I want to find the biaxial strain in the (100) plane at which SiO2 (rutile) has a mean nearest-neighbour distance of 1.783 Å, within 0.002 Å. For this I use MACE-MPA-0 in MACE 0.3.16. Keep in mind that the only settings I am able to compute are -2, -1, 0, +1 and +2 %.

My first calculation is at 0 %. It gives 1.779 Å. The current result is too low. I use the fact that stretching a crystal usually moves its atoms apart, so +2 % is the natural next step. It gives 1.800 Å. The target lies between the results at 0 % and +2 %, so I try +1 %, which lies between the two. It gives 1.789 Å. I end the search without a match. Settings 0 % and +1 % bracket 1.783 Å, yet both miss it by more than the tolerance. I report 0 %, the closer one, with 1.779 Å, and note that linear interpolation puts the target near +0.4 %.